The question was at which share of Sb replaced by Bi the volume per atom of InSb (zinc blende) reaches 35.3 Å³, to within 0.2 Å³. I've tried to answer it with r2SCAN calculations in VASP. I should mention that I'm limited to 0, 25, 50, 75 and 100 %, and runs at any other setting aren't possible.

Starting at 50 %, I obtained 36.9 Å³. Since the result is above the target and one run says nothing about the direction, I ran a second calculation at 100 %, which came to 38.6 Å³. A linear estimate from the last two points puts the target at roughly 3 %, so the next run was at 0 %, the closest available setting, giving 35.3 Å³. That falls within the tolerance, so no further runs were needed.